The aim is to find which of 12 crystals that contain copper has a volume per atom of 18.68 Å³ within 0.40 Å³. Calculations with MACE-MPA-0 in MACE 0.3.16 treat the candidates one after the other. The table below lists the mean atomic mass, which we know in advance for all candidates.

| candidate | mean atomic mass (u) |
|---|---|
| Ba2CuSb2O6 (I4/mmm) | 61.61 |
| AlCu9Pt2 (P4/mmm) | 82.42 |
| LaMnCu (Imma) | 85.80 |
| InCuSO (Pmm2) | 56.61 |
| CdCu2SnSe2S2 (Fmm2) | 72.53 |
| CaCu3Sn4O12 (Im-3) | 44.88 |
| AlCu2Ag (Heusler) | 65.49 |
| MgZn2CuO4 (Cm) | 35.33 |
| Sr2CuSbO6 (Fm-3m) | 45.65 |
| Fe2CoCuB4 (Imm2) | 34.68 |
| Al6CuPt2 (I4/mmm) | 68.40 |
| CuAu2Sn3 (C2/m) | 135.60 |

The choice follows a trend from earlier results: among crystals that contain copper, a higher mean atomic mass mostly comes with a larger volume per atom.

The first candidate is Fe2CoCuB4, whose volume per atom comes out at 7.89 Å³. To bring the value up, we move to LaMnCu, which has a higher mean atomic mass (85.80 u). Its result is 18.92 Å³. The crystal thus meets the target of 18.68 Å³, and no further candidate is needed.